# Finding the pressure that gives Si11Ge3 (Imm2) the right volume per atom

This search looks for the pressure that brings the volume per atom of Si11Ge3 (Imm2) to 19.373 Å³, to within 0.060 Å³, using PBEsol in VASP. Because runs can only be performed at 0, 1.5, 3 and 6 GPa, the question comes down to choosing among these settings.

The first run, at 1.5 GPa, gives 20.224 Å³.

It is known that pressure lowers the volume per atom. Since the value found so far is too high, the search shifts accordingly to 6 GPa, where the result is 19.368 Å³.

That falls inside the tolerance, which brings the search to a close.

Interpolation suggests that precisely 19.373 Å³ corresponds to a setting of about 5.97 GPa.